Goal: find the pressure at which the volume per atom of ReMoSe3S (P3m1) reaches 18.635 Å³, within 0.070 Å³. Calculations with PBE+D3(BJ) in GPAW are used to answer this. Runs can be done at 0, 1, 2 and 4 GPa only.

Run 1, at 0 GPa, comes out at 18.818 Å³. Result too high at this point. It is known that pressure lowers the volume per atom. Following that, 2 GPa was tried and gave 18.149 Å³. Drawing a straight line through the two latest results puts the target at about 0.5 GPa, so 1 GPa is used as the nearest available setting. Result: 18.449 Å³. Neither 0 GPa nor 1 GPa comes within tolerance of the target, although the two neighbours bracket 18.635 Å³. Of the two, 0 GPa is closer, at 18.818 Å³. By linear interpolation the target would sit at about 0.5 GPa.